### Selection among crystals of space group Fmmm by effective hole mass

The target is an effective hole mass of 2.01 mₑ, with a tolerance of 0.05 mₑ, and the candidates are 8 crystals of space group Fmmm. Their effective hole mass is calculated individually with PBE in GPAW.

The band gap of each candidate is known from earlier calculations and is listed in the following table.

| candidate | band gap (eV) |
|---|---|
| NaAlAsI | 1.131 |
| CsSnPbI5 | 1.745 |
| CsGeI2Br | 1.425 |
| CsSnPbBr5 | 2.537 |
| TiSiO4 | 3.384 |
| CsSnPbCl5 | 3.121 |
| CsAlTeSe | 2.158 |
| GaTlTeSe | 0.439 |

In earlier results for crystals of space group Fmmm, the band gap and the effective hole mass mostly rise together, a larger band gap corresponding to a larger effective hole mass. This trend directs the search.

The first calculation, for NaAlAsI, yields an effective hole mass of 1.09 mₑ. The value lies below the target. Choosing a larger band gap, the next candidate is CsSnPbBr5 at 2.537 eV, giving 1.83 mₑ. By a linear estimate, the target corresponds to a band gap of about 2.879 eV. The candidate nearest to this, CsSnPbCl5 at 3.121 eV, yields 2.03 mₑ. With 2.03 mₑ, CsSnPbCl5 satisfies the target, and the search is complete after three runs.